Searching crystals that contain niobium for a chosen density

The question was which of 12 crystals that contain niobium reaches a density of 11.8 g/cm³ within 0.2 g/cm³, and we answered it by calculating one candidate at a time with PBEsol in GPAW.

The mean atomic mass, already known for every candidate, is listed below.

```
candidate,structure,mean atomic mass (u)
ZrTiNbN3,P3m1,45.67
NbW3Si3Ge,Pmm2,100.16
HfNbN2,Pmmn,74.85
Ta3NbC4,Pm-3m,85.47
NbC,P6_3mc,52.46
TaNb4P5,P-6m2,70.74
Nb2AsP,Imm2,72.93
Nb3V2N5,Cm,45.06
Nb2CoNiSi2,R-3m,59.93
TaNbVC3,P3m1,60.14
TaNbC2,P-6,74.47
Nb2Mo2P3C,P3m1,60.33
```

For crystals that contain niobium, earlier results show a higher density mostly where the mean atomic mass is higher, so this trend guides the search.

The search began with TaNbVC3, with a result of 9.7 g/cm³.

Too low, so a higher mean atomic mass was needed next. HfNbN2, with a mean atomic mass of 74.85 u, yields 11.4 g/cm³.

This is too low, so we turned to a crystal with a higher mean atomic mass: Ta3NbC4, whose mean atomic mass is 85.47 u, gives 12.9 g/cm³.

Taken together, the results so far and the rule guiding the search place the wanted crystal at a mean atomic mass between 74.85 u and 85.47 u, but none of the remaining untried candidates falls in that range. The closest result was that of HfNbN2, at 11.4 g/cm³, so the search ends here after three runs without a match.